Among 16 crystals that contain molybdenum, one with a minimum direct gap of 1.34 eV, within 0.03 eV, was to be found. Candidates were calculated one at a time with LDA in PySCF 2.15.1. The crystal structures had been relaxed with rev-vdW-DF2 before these calculations were made. Below, each candidate is given with its mean atomic mass, which was known in advance.

```
candidate	structure	mean atomic mass (u)
WMo3Se8	Pmm2	91.95
W3MoTe3Se5	P3m1	118.76
MoTeSe	P-3m1	100.84
WMo3Te8	Pmm2	124.37
WMo3Te5Se3	P3m1	112.22
Mo2Se3S	P3m1	76.81
WMo3Se7S	P3m1	88.05
Mo4Se7S	Pm	80.72
WMoTe2Se2	P3m1	115.49
Mo4Te7S	Pm	109.09
W2Mo2Te7Se	Pm	127.65
MoTeSe	P-6m2	100.84
Mo2Te3S	P3m1	101.13
MoSe2	P6_3/mmc	84.63
W3MoS8	Pmm2	75.33
WMoTe2SeS	P3m1	107.67
```

The candidates were chosen with the help of earlier results for crystals that contain molybdenum, in which a higher mean atomic mass mostly goes together with a smaller minimum direct gap.

For W3MoTe3Se5, the first candidate, the minimum direct gap came out as 0.65 eV. Too low, so the search moved to a lower mean atomic mass, choosing Mo2Se3S at 76.81 u. It gave 1.13 eV. Too low a result was obtained, and the next candidate, W3MoS8, was picked for its lower mean atomic mass of 75.33 u. Its result is 1.35 eV. With this value the target of 1.34 eV is reached within the tolerance, and this crystal was taken as the answer after three runs.